Calculations with GFN1-xTB in tblite 0.8.0 are used to find a suitable biaxial strain in the (10-10) plane for Al2GaInP4 (R3m). The target is a volume per atom of 22.60 Å³. The tolerance is 0.03 Å³. Runs are possible only at the following settings: -0.75, 0, +0.75 and +1.5 %.

The starting setting is 0 %. The calculated value there is 22.81 Å³.

The current value is too high. It is known that stretching a crystal usually gives it more volume. The search therefore moves to -0.75 %, which gives 22.61 Å³. This value lies within the tolerance. The search is complete after two runs.